Search log for AlGa2Sb3 (I-4m2): which biaxial strain in the (001) plane gives a band gap of 0.49 eV, with a tolerance of 0.01 eV? Each point is a PBEsol calculation in SIESTA 5.4.2. Only -3, -2, -1 and 0 % are available as settings for the runs.

At 0 %, the first calculation returns 0.36 eV. Undershoot on run one, taken at the limit of the settings. Moving inward to -2 %, the value is 0.45 eV. From the last two runs, a linear estimate gives roughly -2.9 %. The closest setting that can be run is -3 %, and it yields 0.48 eV. This meets the tolerance. Search finished.